# A crystal with a target band gap among crystals of three elements

This section asks which of 15 crystals of three elements reaches a band gap of 3.6 eV, to within 0.1 eV. Candidates are calculated one by one with WC in Elk 10.4.9. Before these calculations, all structures were relaxed with HSE06. For all candidates, the mean atomic mass is known in advance. It is listed in the following table.

| candidate | mean atomic mass (u) |
|---|---|
| CuInS2 (I-42d) | 60.62 |
| CeSnO4 (P4/mmm) | 53.80 |
| AlAuS2 (I-42d) | 72.02 |
| SnSeS (I2_12_12_1) | 76.58 |
| Mg3PN (Pm-3m) | 23.58 |
| InAlSb2 (P3m1) | 96.33 |
| Mg2ZnAs2 (P3m1) | 52.77 |
| MgSiAs2 (I-42d) | 50.56 |
| LiScO2 (R-3m) | 20.97 |
| Mg3AsN (Pm-3m) | 32.37 |
| BaSnO3 (cubic perovskite) | 60.81 |
| CaHF (half-Heusler) | 20.03 |
| GaCuS2 (I-42d) | 49.35 |
| ScAgO2 (R-3m) | 46.21 |
| Mg3SbN (Pm-3m) | 41.74 |

For crystals of three elements, earlier results link mean atomic mass and band gap. Those with a higher mean atomic mass mostly have a smaller band gap. This relation guides the choice.

The first candidate is Mg3PN. Its band gap comes out as 1.7 eV. Since the result is too low, CaHF (half-Heusler) is chosen next for its lower mean atomic mass of 20.03 u. It yields 4.5 eV. Since the result is too high, LiScO2 is chosen next for its higher mean atomic mass of 20.97 u. It yields 3.8 eV. The search closes here without a result. The rule that guided it, applied to the values obtained, calls for a mean atomic mass from 20.97 u to 23.58 u. No untried candidate lies in that range. Of the crystals computed, LiScO2 came closest, with 3.8 eV.